### Pressure required for a target Drude plasma energy in CuPt (R-3m)

Calculations with PBE, carried out in VASP, were used to determine the pressure at which the Drude plasma energy of CuPt (R-3m) equals 7.20 eV within 0.02 eV. All calculations start from structures previously relaxed with PBEsol. Results exist for the settings 0, 5, 10, 15 and 20 GPa only. Intermediate settings were not computed.

Starting at 0 GPa, the value obtained is 7.09 eV. A value that is too low at the outermost setting leaves only one direction open. This was the outcome of the first run, and the search continued with 10 GPa, which gave 7.29 eV. A linear estimate from the last two results places the target near 5.5 GPa. The closest setting, 5 GPa, gives 7.20 eV. This is within the tolerance, and the search ends here.